Among 14 crystals of space group Pmm2, the search looks for one with a maximum zone-centre phonon frequency without LO shift of 187 cm⁻¹ (within 20 cm⁻¹). Each candidate is calculated separately with PET-MAD-S 1.6 in UPET.

Earlier calculations give the volume per atom for every candidate, as shown in the following table.

```
candidate   volume per atom (Å³)
GaIn5SbP5                  26.09
GaCuSeS                    20.17
Ba4AlSn3                   39.22
Ta3Si5Ge8                  22.11
ZnAg6Sn                    17.69
Zr3Si5Ge8                  23.77
Al4Sb2AsP                  25.41
Zr2HfTiSi4                 17.33
Hg4SeS3                    27.01
Mg3Zn5Te8                  30.36
Ga2In2Bi3P                 31.71
MgGa2GeN4                  11.64
GaIn3Sb3N                  27.55
Si3PbC4                    12.06
```

Within crystals of space group Pmm2, previous results show an opposite trend between the two properties: as the volume per atom increases, the maximum zone-centre phonon frequency without LO shift mostly decreases. The next candidate is chosen with this in mind.

1. The first candidate is Zr3Si5Ge8, and its maximum zone-centre phonon frequency without LO shift comes out as 383 cm⁻¹.
2. Too high, so the next choice is Ga2In2Bi3P, whose volume per atom is larger (31.71 Å³). The result is 295 cm⁻¹.
3. The last result is too high, so a crystal with a larger volume per atom is next: Ba4AlSn3, whose volume per atom is 39.22 Å³. It gives 198 cm⁻¹.

This crystal meets the target of 187 cm⁻¹, which ends the search.